**Matching a set mean nearest-neighbour distance within a group of crystals of space group P3m1**

Which of 15 crystals of space group P3m1 has a mean nearest-neighbour distance of 2.147 Å, within 0.030 Å? The mean nearest-neighbour distance is calculated for one candidate at a time, with PBEsol in VASP 6.6.1.

The mean atomic mass of each candidate is already known. It is listed below.

<table>
<tr><th>candidate</th><th>mean atomic mass (u)</th></tr>
<tr><td>HfSiGe2O8</td><td>39.99</td></tr>
<tr><td>SrZrCO</td><td>51.71</td></tr>
<tr><td>SrGaGeH</td><td>57.75</td></tr>
<tr><td>CuIrSbAs</td><td>113.11</td></tr>
<tr><td>NbGaN2</td><td>47.66</td></tr>
<tr><td>Al6CoNiRu</td><td>42.29</td></tr>
<tr><td>GaB3P2N2</td><td>24.01</td></tr>
<tr><td>SiSn7</td><td>107.38</td></tr>
<tr><td>GaCuAg</td><td>80.38</td></tr>
<tr><td>HfSi3Ge2C2</td><td>54.00</td></tr>
<tr><td>KLiS2</td><td>27.54</td></tr>
<tr><td>GaIn2BN4</td><td>45.78</td></tr>
<tr><td>GePb5C4</td><td>115.67</td></tr>
<tr><td>Mg3TeSeS</td><td>51.92</td></tr>
<tr><td>Al2CuIr</td><td>77.43</td></tr>
</table>

For crystals of space group P3m1, earlier results link a higher mean atomic mass with a larger mean nearest-neighbour distance in most cases. The choice of the next candidate followed this rule.

First, Mg3TeSeS is tried. It gives a mean nearest-neighbour distance of 2.545 Å.

The value is too high. The search moves to a lower mean atomic mass. GaB3P2N2, with 24.01 u, gives 1.799 Å.

A straight line through the two latest results points to a mean atomic mass near 37.03 u. HfSiGe2O8 has a mean atomic mass of 39.99 u, the closest among those left. The result is 1.696 Å.

HfSiGe2O8 does not follow the rule of thumb. Its result lies further from the target. Other factors besides the mean atomic mass play a part. The search continues. We are below the target, which points to a higher mean atomic mass. The next candidate is SrZrCO, with a mean atomic mass of 51.71 u, and it gives 2.153 Å.

This is the crystal that was looked for. No further crystals were checked.